**Which of the crystals of space group Cm reaches a given effective electron mass**

To find a crystal with an effective electron mass of 0.16 mₑ, within 0.02 mₑ, candidates from a set of 11 crystals of space group Cm are calculated one by one. The calculations use PBEsol in VASP.

The following table collects the band gap of the candidates, as found in earlier calculations.

| candidate | band gap (eV) |
|---|---|
| Ga4As3F3 | 0.8 |
| LiCrSeS | 0.8 |
| YScIn2N4 | 1.2 |
| Al2InBiP2 | 0.4 |
| AlGa3InAs4P | 0.5 |
| Mg3CdTe4 | 1.8 |
| Al2GaInSb2AsP | 0.5 |
| Zn5Te4Se | 1.1 |
| Sc4HfSi2GeO14 | 4.4 |
| AlIn2As3 | 0.3 |
| Zn3Al3AsP2S3 | 1.7 |

For crystals of space group Cm, the band gap and the effective electron mass have mostly risen together in earlier results. Those with a larger band gap tend to have a larger effective electron mass, and this guides the choice. AlGa3InAs4P is calculated first, with a result of 0.05 mₑ. The last result is too low, so a crystal with a larger band gap is next: Ga4As3F3, whose band gap is 0.8 eV. It gives 0.07 mₑ. By a linear estimate from the last two results, the target corresponds to a band gap near 2.1 eV. The closest remaining candidate is Mg3CdTe4 (1.8 eV), which yields 0.15 mₑ. It matches the target of 0.16 mₑ, so the search ends here.